At which biaxial strain in its plane does Bi4Sb2Te9 (single layer) have a band gap of 0.814 eV, within 0.009 eV? To be answered by PBEsol calculations in VASP. Runs are available only at -1, -0.5, 0, +0.5 and +1 %.

The first calculation, at 0 %, gives 0.750 eV. Too low. One run does not show the direction, so a second run at +1 %: 0.660 eV. A line through the last two results gives about -0.71 %. Nearest setting is -0.5 %, result 0.796 eV. Right direction, not far enough. Next at -1 %: 0.841 eV. No setting meets the tolerance. -1 % and -0.5 % are neighbouring settings and the target of 0.814 eV lies between their results, but neither is close enough. Closest: -0.5 %, at 0.796 eV. Linear interpolation between the two reaches the target at about -0.70 %.